### Finding the right biaxial strain in the (001) plane for a chosen minimum direct gap in Si3GeO8 (Cmmm)

At which biaxial strain in the (001) plane does the minimum direct gap of Si3GeO8 (Cmmm) reach 5.57 eV, within 0.03 eV? Calculations with HSE06@PBE in GPAW 26.7.0 can answer this. The crystal structures were relaxed beforehand with a different method, PBEsol. Runs were possible at a fixed set of settings only. These were -1.5, 0, +1.5 and +3 %.

We start at 0 %. The result is 5.93 eV. That is too high. One run does not show which way to go, so we try -1.5 %. It gives 6.14 eV. A linear estimate from the last two results points to about +2.6 %. We run the closest setting, +3 %, and get 5.58 eV. That meets the target of 5.57 eV, so the search is over.